The task is to find which of 9 antimony-doped crystals that contain selenium has a change in volume per atom of 1.509 %, within 0.080 %. The change in volume per atom is calculated for one candidate at a time with PBEsol in Quantum ESPRESSO. Values of distance to the site's neighbours for each candidate, from earlier calculations, are listed below.

| candidate | crystal structure | defect | mean distance to neighbours (Å) |
|---|---|---|---|
| SnPb2TeSe2 | C2/m | Sb-doped, cell of 30 atoms | 2.954 |
| Be3CdSe3S | R3m | Sb-doped, cell of 32 atoms | 2.409 |
| Pb2SeS | P4/mmm | Sb-doped, +0.75% biaxial strain in the (001) plane, cell of 32 atoms | 3.060 |
| ZnCd3Se4 | P-43m | Sb-doped, cell of 32 atoms | 2.684 |
| Cd8SeS7 | Cmmm | Sb-doped, cell of 32 atoms | 2.856 |
| La4Se3O4 | Amm2 | Sb-doped, cell of 33 atoms | 3.339 |
| MgHgSe2 | P3m1 | Sb-doped, cell of 36 atoms | 2.777 |
| Cd3Se2S | P3m1 | Sb-doped, cell of 36 atoms | 2.809 |
| SnSe | rock salt | Sb-doped, cell of 32 atoms | 2.939 |

For antimony-doped crystals that contain selenium, earlier results indicate that a larger distance to the site's neighbours mostly goes with a smaller change in volume per atom. The next candidate is chosen on this basis.

For Sb-doped SnSe, the first candidate, the calculated change in volume per atom is −0.226 %. Since the value is below the target, Sb-doped Be3CdSe3S is chosen next for its smaller distance to the site's neighbours of 2.409 Å. It yields 2.521 %. The linear estimate is a distance to the site's neighbours of about 2.604 Å. Among the candidates not yet calculated, Sb-doped ZnCd3Se4 is closest with 2.684 Å. It gives 1.165 %. The search terminates here, after three runs, with no crystal found. The current results, read against the search rule, indicate a distance to the site's neighbours between 2.409 Å and 2.684 Å for the wanted crystal. No remaining candidate has a distance to the site's neighbours within these limits. The closest computed value was 1.165 %, for Sb-doped ZnCd3Se4.